### Finding the share of Ge replaced by Si that gives GeO2 (P4_12_12) the wanted maximum zone-centre vibration frequency

We looked for the share of Ge replaced by Si at which the maximum zone-centre vibration frequency of GeO2 (P4_12_12) comes to 893 cm⁻¹, give or take 10 cm⁻¹. All runs were done with PBE in VASP. We only have calculations at 0, 25, 50, 75 and 100 %, so those are the settings to choose from.

The search begins at 100 %, with a result of 1173 cm⁻¹. An extreme setting was tried first. The value there is too high. Only one direction is left open. Setting 75 % is run next. It yields 1156 cm⁻¹. That moved toward the target but fell short, so we continue to 50 % and get 1078 cm⁻¹.

Still short of the target, though moving the right way. Going on to 0 % gives 889 cm⁻¹. It is within the tolerance, so the search is done after four runs. For exactly 893 cm⁻¹, interpolation between the runs suggests about 1.1 %.

The table below lists every run from the text above, from first to last.

| share replaced (%) | max. vibration at Γ (cm⁻¹) |
|---|---|
| 100 | 1173 |
| 75 | 1156 |
| 50 | 1078 |
| 0 | 889 |